We want the biaxial strain in its plane at which As4P3I3 (single layer) has a minimum direct gap of 0.340 eV, give or take 0.010 eV. To find it we run PBE calculations with GPAW. We're limited here, because the only settings available for a run are 0, +1, +2 and +4 %.

The first run is at 0 %, and it comes out at 0.469 eV.

The first run lay at the limit of the available settings, and its value is too high. Of the settings left, +1 % is taken next. The result is 0.402 eV.

The linear estimate from the last two runs is about +1.9 %. We take +2 %, as close as we can get, which gives 0.347 eV.

That is within the tolerance of the target, so the search stops here.